At which biaxial strain in the (001) plane does the volume per atom of AlP (zinc blende) reach 20.935 Å³, within 0.040 Å³? PBE calculations in SIESTA 5.4.2 answer this. The set of possible settings consists of -2, -1, 0, +1 and +2 % and nothing in between.

The search begins at 0 %, which gives 21.173 Å³. The current result is too high. We use the fact that stretching a crystal usually gives it more volume and choose −2 % as the next setting. This run gives 20.715 Å³.

The linear estimate from the last two runs points to about −1.0 %. We run at −1 %, the closest available setting, and obtain 20.947 Å³. That is close enough to the target 20.935 Å³, and the search ends. It takes three runs in total.